Finding the biaxial strain in the (001) plane at which TiO2 (I4_1/amd) reaches a target mean nearest-neighbour distance

At which biaxial strain in the (001) plane does the mean nearest-neighbour distance of TiO2 (I4_1/amd) reach 1.93 Å, within 0.01 Å? I answer this with PBE calculations in Quantum ESPRESSO. I can run calculations only at the following settings: -1.2, 0, +1.2 and +2.4 %.

Run one, at +2.4 %: 1.98 Å. My current result is too high, and stretching a crystal usually moves its atoms apart. I therefore chose 0 % and obtained 1.95 Å. A linear estimate from the two latest runs gives about -1.6 %. The closest setting I can use is -1.2 %. It gives 1.93 Å. The value is close enough to 1.93 Å, so I end the search after three runs.

The table below lists every run described above, in the order I made them.

```json
[
  {"strain (%)": 2.4, "mean nearest-neighbour distance (Å)": 1.98},
  {"strain (%)": 0, "mean nearest-neighbour distance (Å)": 1.95},
  {"strain (%)": -1.2, "mean nearest-neighbour distance (Å)": 1.93}
]
```